Using PBEsol as run in Quantum ESPRESSO, calculations are performed for SrSe (rock salt) at several values of the strain along [001] under uniaxial stress until its volume per atom lies within 0.03 Å³ of 29.55 Å³. Runs can be carried out only at -0.75, 0, +0.75 and +1.5 %, so the answer has to be found among these settings.

Starting at 0 %, the calculation returns 29.72 Å³.

Stretching a crystal usually gives it more volume, as is known from physics. With the current value too high, this fixes the side on which the next setting lies, and -0.75 % was therefore run. Its result was 29.56 Å³. This is within the tolerance, and the search ends here after two runs.